The task: find the biaxial strain in the (0001) plane at which LaCl3 (P6_3/m) has a band gap of 4.430 eV, within 0.010 eV. We calculate with LDA in PySCF 2.15.1. All structures here are relaxed beforehand with PBEsol. Here the calculation accepts only a few settings, namely -4.5, -3, -1.5 and 0 %.

Our first setting is -4.5 %. It gives 4.589 eV. Our first choice is the setting at one end of the range, and the result is too high. Only one side is left to search. We continue with -1.5 %, which gives 4.433 eV. That value lies close enough to the target, 4.430 eV, and we stop after two runs.